This memo tracks a search: for BaSrTi2O6 (Fm-3m), what pressure brings the lattice parameter a to 7.85 Å within 0.01 Å? Each run uses rigid-ion Morse in LAMMPS. The settings available for runs are 0, 2.5, 5 and 7.5 GPa, and only those.

Our first run is at 7.5 GPa. It comes out at 7.82 Å. So far the result is too low. We know that pressure usually shortens the lattice parameters, so that points to 5 GPa as the next setting. It gives 7.85 Å. The search ends here, since this is within the tolerance. Total: two runs.